Goal: find the biaxial strain in the (001) plane at which the minimum direct gap of Mg2P2O7 (C2/m) reaches 5.53 eV, within 0.01 eV. Calculations with PBEsol in VASP answer this. The settings open to us are limited to -1.6, -0.8, 0, +0.8 and +1.6 %.

The first run, at -0.8 %, gives 5.69 eV. That is too high, and one run does not show which way to go, so a second run is made at 0 %. It gives 5.64 eV. Drawing a straight line through the last two results puts the target near +1.76 %. Next run at +1.6 %, the nearest available, gives 5.53 eV. This is within the tolerance, so the search ends.